## Finding the share of O replaced by S that gives AlWO4 (Cmmm) a chosen lattice parameter c

The target is a lattice parameter c of 3.1263 Å for AlWO4 (Cmmm), with a tolerance of 0.0300 Å. Runs with PBEsol in the unnamed code are made at different values of the share of O replaced by S until it is met. Runs can be carried out at 0, 12.5, 62.5 and 100 %, and at no other setting.

A first run at 12.5 % gives 2.9118 Å. The target lies above this value. A second run at 100 % is needed to see which way the value moves. It returns 3.3883 Å. Fitting a straight line through the last two runs suggests about 52 %. At 62.5 %, the nearest available setting, the value is 3.1256 Å. With this value the target is reached within the tolerance. The search is complete.